# Search over biaxial strain in the (110) plane for a target minimum direct gap of ZrTi3O8 (P-4m2)

We search for the biaxial strain in the (110) plane that brings the minimum direct gap of ZrTi3O8 (P-4m2) to 2.59 eV ± 0.01 eV, using r2SCAN in VASP. Calculations are available only at -3.6, -2.4, -1.2 and 0 %.

The first run, at 0 %, gives 2.66 eV.
Since the first run, at the extreme setting, came out too high, the search can only move in one direction. −1.2 % comes next and gives 2.63 eV.
A linear estimate from the last two points gives about −2.8 %. The closest setting available, −2.4 %, gives 2.59 eV.
This meets the target within the tolerance, which ends the search.